# Exercise: tuning the in-plane stress of VGa (Cmcm) through the biaxial strain in the (001) plane

The in-plane stress of VGa (Cmcm) depends on the biaxial strain in the (001) plane. We look for the biaxial strain in the (001) plane at which it equals −1.578 GPa, within 0.300 GPa. All runs use r2SCAN+SOC in the unnamed plane-wave code. Only the settings -1.5, -0.75, +0.75 and +1.5 % are available for the calculations.

We begin at +1.5 %. The result is 2.965 GPa. Physics helps here: more stretching needs more tensile stress. The current value is too high. So we move to −0.75 %. Its result is −1.758 GPa. The value matches the target within the tolerance. The search is complete after two runs. For exactly −1.578 GPa, interpolation between the runs suggests about −0.664 %.